Finding the share of Sb replaced by Bi at which Li3Sb (Fm-3m) attains a chosen maximum zone-centre vibration frequency

At what share of Sb replaced by Bi does Li3Sb (Fm-3m) reach a maximum zone-centre vibration frequency of 384.25 cm⁻¹, within 1.00 cm⁻¹? I addressed this with a series of PBEsol calculations in VASP. Calculations can be carried out only at the following settings: 0, 25, 50, 75 and 100 %.

I started the search at 100 %, which gave 371.37 cm⁻¹.

My first run, at an end of the range of settings, fell short of the target. With every remaining setting on one side of it, I continued with 75 % and obtained 379.08 cm⁻¹.

From a linear estimate through the last two points, the target should lie at roughly 58 %. I chose 50 % as the nearest available setting, which gave 384.20 cm⁻¹.

This lies within the tolerance around the target of 384.25 cm⁻¹, so I ended the search after three runs.